At which biaxial strain in the (001) plane does the volume per atom of Bi2S2O (P4/nmm) come to 21.979 Å³, within 0.030 Å³? This is answered with calculations in VASP, using rev-vdW-DF2. Runs can be carried out at -2.25, -1.5, -0.75 and 0 % and at no other settings.

We begin with a run at −0.75 %. This gives 21.792 Å³. The last value was too low. It is known that stretching a crystal usually gives it more volume. We therefore try 0 %. With this setting the result is 21.973 Å³. That meets the target of 21.979 Å³. No further runs are needed.